Which of 13 crystals of three elements has an elastic constant C11 of 428.6 GPa, within 20.0 GPa? We calculated the elastic constant C11 with PET-OMAD-S in UPET, one candidate at a time.

Earlier calculations provide the mean nearest-neighbour distance for all candidates. The table lists them.

| candidate | structure | mean nearest-neighbour distance (Å) |
|---|---|---|
| AuBiS2 | P-6m2 | 2.3932 |
| BaZrO3 | I4/mcm | 2.2453 |
| Mg3TiB8 | P6/mmm | 1.9917 |
| Ta4GeC3 | P-43m | 2.1439 |
| Mg2SeS | R3m | 2.4779 |
| ZrHfC | R3m | 2.2567 |
| Nb2AsC | P6_3/mmc | 2.3248 |
| Ti4CN3 | P4/mmm | 2.0934 |
| Ta3MoS6 | R3 | 2.4233 |
| BaIr2P2 | I4/mmm | 2.5521 |
| AlIn5N6 | P3m1 | 2.0863 |
| LiLuCu2 | Heusler | 2.7674 |
| Al4CuIr | I422 | 2.5493 |

We guided the choice by a trend seen in earlier results for crystals of three elements. Those with a larger mean nearest-neighbour distance mostly show a lower elastic constant C11. For AuBiS2, the first candidate, the elastic constant C11 is 43.6 GPa. The value is too low. The next candidate, Mg3TiB8, has a smaller mean nearest-neighbour distance of 1.9917 Å and gives 468.4 GPa. A linear estimate places the target near a mean nearest-neighbour distance of 2.0293 Å. The closest remaining candidate is AlIn5N6, with 2.0863 Å, which gives 212.1 GPa. The search ended without a match. From the results so far and the search rule, the wanted crystal should have a mean nearest-neighbour distance between 1.9917 Å and 2.0863 Å. None of the untried candidates lies in this range. The closest result was that of Mg3TiB8, with 468.4 GPa.